**Finding a crystal of chosen elastic constant C13 among crystals of space group P4/nmm**

Among 10 crystals of space group P4/nmm, the task is to find a crystal whose elastic constant C13 is 16.8 GPa to within 4.0 GPa. The elastic constant C13 is calculated with PBE, in the unnamed code, candidate by candidate. The mean nearest-neighbour distance of each candidate, from earlier calculations, is listed below.

| candidate | mean nearest-neighbour distance (Å) |
|---|---|
| LuHS | 2.44 |
| NbCr2WN2 | 2.07 |
| TaNbN | 2.23 |
| NbPO5 | 1.60 |
| ScInN2 | 2.25 |
| LaAgBiSb | 3.09 |
| ZrSiTe | 2.79 |
| ZrCoP2 | 2.44 |
| YInN2 | 2.31 |
| NdHS | 2.55 |

Earlier results for crystals of space group P4/nmm show that those with a larger mean nearest-neighbour distance mostly have a lower elastic constant C13, which guides the choice.

A first calculation, for NbPO5, gives 40.7 GPa.

That is too high. The next candidate has a larger mean nearest-neighbour distance: NbCr2WN2 (2.07 Å), which gives 146.5 GPa.

The rule of thumb fails for NbCr2WN2, whose result lies further from the target. The mean nearest-neighbour distance is not the only factor. The search goes on. As the value is above the target, ZrSiTe is chosen next for its larger mean nearest-neighbour distance of 2.79 Å. It yields 17.6 GPa.

That matches the target of 16.8 GPa within the tolerance, so this is the crystal looked for, found after three runs.